### Finding the pressure that gives GaInSeS (P-6m2) a chosen band gap

We want the pressure at which GaInSeS (P-6m2) has a band gap of 0.760 eV, give or take 0.010 eV, and find it with PBE+D3(BJ) in VASP. Any answer must be taken from the settings that can actually be run, which are 0, 2, 4 and 6 GPa.

A first calculation at 6 GPa yields 0.863 eV. The first run used the setting at one end of the range, and its value came out too high. That leaves only the settings on one side, so 4 GPa is tried next. It gives 0.763 eV. This meets the target of 0.760 eV within the tolerance, so no further runs are needed.